At what biaxial strain in the (001) plane does AlGa6InN8 (P-42m) have a mean nearest-neighbour distance of 1.9481 Å, to within 0.0005 Å? I find out with calculations in UPET, using PET-OMAD-S. The available settings are limited to -1, -0.5, 0, +0.5 and +1 %. No other settings can be run.

Beginning with 0 %, I get 1.9453 Å. The value so far is too low. Since stretching a crystal usually moves its atoms apart, I move to +1 %, which gives 1.9504 Å.

The linear estimate through the last two points is +0.55 %. Taking the nearest available setting, +0.5 %, I obtain 1.9479 Å. The result falls inside the tolerance, and I stop the search at this point.

The following table collects the runs I have described, kept in the order I ran them.

| strain (%) | mean nearest-neighbour distance (Å) |
|---|---|
| 0 | 1.9453 |
| 1 | 1.9504 |
| 0.5 | 1.9479 |